A crystal with a chosen density among crystals of space group P1

Which of 16 crystals of space group P1 has a density of 8.10 g/cm³, within 0.50 g/cm³? The density is calculated for one candidate at a time with PBE in the unnamed code. The mean atomic mass of each candidate is already known and listed below.

```
candidate	mean atomic mass (u)
GaCu6Si	60
Hf3C4	83
Cu5Au8Ru7	130
Ni8Si7	44
TiAl3	32
TaSi2	79
AlNi	43
Cu5AgRhIr4Ru	117
Be4Cd4Te5O3	73
TiTaAlWC4	61
Ga3CuAg5AuSn2	104
ZrTaSiBiO8	53
In8O11	58
WCl4F2	52
Cl	35
MoSi2	51
```

Among crystals of space group P1, a higher mean atomic mass has mostly gone with a higher density in earlier results, and the search uses this. We begin with WCl4F2. Its density comes out as 2.62 g/cm³. The result is below the target. We turn to Ga3CuAg5AuSn2, whose mean atomic mass is higher at 104 u, and obtain 9.16 g/cm³. The result is above the target. We turn to Hf3C4, whose mean atomic mass is lower at 83 u, and obtain 9.69 g/cm³. The result for Hf3C4 moved away from the target, against the rule of thumb. So the mean atomic mass is not all that counts, and the search continues. To lower the result, we choose Be4Cd4Te5O3, whose mean atomic mass of 73 u is lower. The calculation gives 4.33 g/cm³. Based on a straight line through the last two values, the target lies at a mean atomic mass of approximately 80 u. The closest candidate not yet calculated is TaSi2, at 79 u, and its result is 8.59 g/cm³. That settles the search: this crystal is the one wanted.